**Choosing the share of Si replaced by Nb that gives Si3N4 (P6_3/m) a target lattice parameter a**

The task in this exercise is to find the share of Si replaced by Nb that brings the lattice parameter a of Si3N4 (P6_3/m) to 7.6001 Å, to within 0.0060 Å, using r2SCAN+rVV10 as implemented in the unnamed code. Calculations are available only at the following settings: 0, 4.17, 8.33 and 16.67 %.

At 16.67 %, the first result is 7.8338 Å. Here the first result is too high, and it came from an extreme setting. That leaves settings on one side only. Taking 8.33 % next, we obtain 7.6328 Å. Continuing in the same direction to 0 % gives 7.5971 Å. With 7.5971 Å at 0 %, the target is met. In total, three runs were needed.